Which biaxial strain in the (001) plane gives BaTiO3 (Amm2) the density we want?

Using PBEsol in VASP, I look for the biaxial strain in the (001) plane at which the density of BaTiO3 (Amm2) equals 5.83 g/cm³, within 0.01 g/cm³. You can choose among 0, +1, +2 and +3 %, since these are the settings at which runs can be done.

Starting at +2 %, I obtain 5.93 g/cm³. The value so far is too high. Since stretching a crystal usually lowers its density, I know which side to search on, and I try +3 % next. It gives 5.83 g/cm³. This meets the target of 5.83 g/cm³ within the tolerance, and the search stops.